Finding the strain along [11-20] under uniaxial stress at which Cu (hcp) reaches a target density

The task is to find the strain along [11-20] under uniaxial stress at which Cu (hcp) has a density of 8.77 g/cm³, to within 0.01 g/cm³. Calculations with PBE, performed in VASP, provide the answer. Runs are available at 0, +1, +2 and +3 % and at no other settings.

At +3 %, the calculation yields 8.70 g/cm³. Because the current value is too low and stretching a crystal usually lowers its density, the setting is moved accordingly. The run at +1 % gives 8.76 g/cm³. The result falls within the tolerance, and the search stops after two runs.